Which strain along [100] under uniaxial stress gives AlGaInN3 (Cm) a minimum direct gap of 1.137 eV, within 0.010 eV? This is determined with PBE in VASP 6.6.1. The available settings are limited to 0, +1, +2 and +3 %.

First run at 0 %: 1.164 eV. Run one, at the limit of the range, gave too high a value, which leaves the settings on one side. Of these, +2 % is next and yields 1.065 eV. A linear estimate through the last two results gives about +0.5 %. Nearest available is +1 %: 1.116 eV. No available setting gives 1.137 eV within the tolerance. It falls between the results for 0 % and +1 %, and the closer of these is +1 %, with 1.116 eV. Linear interpolation suggests about +0.6 %.

All runs described above are listed below in the order in which they were made.

```
strain (%)	minimum direct gap (eV)
0	1.164
2	1.065
1	1.116
```